### Finding the biaxial strain in the (001) plane that gives Be2Si (antifluorite) the mean nearest-neighbour distance I want

The question is at which biaxial strain in the (001) plane the mean nearest-neighbour distance of Be2Si (antifluorite) reaches 2.2774 Å, within 0.0006 Å, and PBEsol calculations in Quantum ESPRESSO are used to find it. Only -1, -0.5, 0, +0.5 and +1 % are available as settings for the runs.

Starting at 0 %, the calculation yields 2.2764 Å. The value so far is too low, and since stretching a crystal usually moves its atoms apart, the next setting to try is +0.5 %, which gives 2.2792 Å. The target of 2.2774 Å lies between the results for 0 % and +0.5 %, which are neighbouring settings, but neither result is within the tolerance. The closest is 0 % at 2.2764 Å, and a straight line between the two results would reach the target at about +0.18 %.